At which strain along [010] under uniaxial stress does ZnSnAsP (Pmm2) have a mean nearest-neighbour distance of 2.463 Å, to within 0.001 Å? Calculations with PBE in VASP 6.6.1 are used to answer this. For now, the runs are limited to the settings -1, -0.5, 0, +0.5 and +1 %.

A first run at 0 % comes out at 2.468 Å. So far the result is too high. It is known that stretching a crystal usually moves its atoms apart. Following this, the search moves to −0.5 % and obtains 2.466 Å. Using a straight line through the two latest results gives about −1.25 %, and the run at −1 %, the nearest setting, gives 2.463 Å. The search is complete after three runs, since the value meets the tolerance.